Locating the biaxial strain in its plane at which LiBr (single layer) reached the desired minimum direct gap

We sought the biaxial strain in its plane at which LiBr (single layer) had a minimum direct gap of 5.40 eV, within 0.01 eV, and answered the question with PBE+D4 in VASP 6.6.1. No settings other than 0, +0.8, +1.6 and +3.2 % could be used for the runs.

At 0 %, the first calculation yielded 5.51 eV. The first run used the extreme setting at one end of the available range, and its value was already too high. Only settings on one side of it could therefore bring the value down, and the next run used +0.8 %, which gave 5.45 eV. A linear estimate from the last two runs placed the target near +1.47 %. The run was made at the nearest available setting, +1.6 %, and gave 5.40 eV. This lay within the tolerance of the target, and the search ended there after three runs.